## Searching point defects in crystals that contain selenium for a target substitution energy

The aim here is to find, among 15 point defects in crystals that contain selenium, one with a substitution energy of 3.20 eV to within 0.10 eV. Each candidate gets its own LDA calculation in VASP 6.6.1, one after the other. Earlier calculations already give the distance to the site's neighbours of each candidate, listed below.

| candidate | crystal structure | defect | mean distance to neighbours (Å) |
|---|---|---|---|
| MgSnSeS | R3m | Ag-doped, cell of 28 atoms | 2.75 |
| LaSe | rock salt | P-doped, cell of 32 atoms | 2.92 |
| Hg3Te2Se | P3m1 | Bi-doped, cell of 24 atoms | 2.79 |
| Mg3SeS2 | C2/m | As-doped, +2% biaxial strain in the (11-20) plane, cell of 24 atoms | 2.66 |
| Zn4SeS3 | P3m1 | P-doped, cell of 32 atoms | 2.28 |
| Cu4SeO | P-43m | Bi-doped, cell of 24 atoms | 2.52 |
| Ge3TeSeS | P3m1 | In-doped, cell of 24 atoms | 2.83 |
| ZnCdSeS | P3m1 | P-doped, cell of 32 atoms | 2.33 |
| Zn2CdSe3 | P3m1 | Cl-doped, cell of 24 atoms | 2.62 |
| MgZnCd4Se6 | Pm | Te-doped, cell of 24 atoms | 2.73 |
| Sc2ZrAs2Se2 | Pmmm | P-doped, cell of 28 atoms | 2.59 |
| WSe2 | P6_3/mmc | C-doped, cell of 24 atoms | 2.02 |
| Sn2TeSe | R-3m | Bi-doped, cell of 28 atoms | 3.06 |
| Ge2SnTe2Se | P3m1 | In-doped, cell of 24 atoms | 3.03 |
| HfSeS | – | I-doped, sheet, cell of 27 atoms | 2.95 |

We lean on earlier results for point defects in crystals that contain selenium, in which a larger distance to the site's neighbours mostly goes together with a lower substitution energy. First up is In-doped Ge3TeSeS, with a substitution energy of -0.16 eV. Since we fell short, the next candidate is C-doped WSe2, whose distance to the site's neighbours is smaller at 2.02 Å. It comes out at 3.26 eV. So this is the crystal we were looking for, and the search ends after two runs.